**Adjustment of the biaxial strain in the (001) plane for a chosen minimum direct gap of PbSe (rock salt)**

At what biaxial strain in the (001) plane does the minimum direct gap of PbSe (rock salt) come to 0.33 eV, within 0.01 eV? Calculations with PBE in FLEUR provide the answer. Only a fixed set of settings could be run, namely -1.6, -0.8, 0, +0.8 and +1.6 %.

My first calculation was made at 0 % and gave 0.43 eV. The result lay above the target, and with only one run the direction was unclear. A run at +0.8 % gave 0.47 eV. According to a linear estimate, the target lies at about -2.00 %. The run at -1.6 %, as close to this as the settings allow, gave 0.33 eV. This meets the target: at -1.6 %, the value is 0.33 eV. The search took three runs.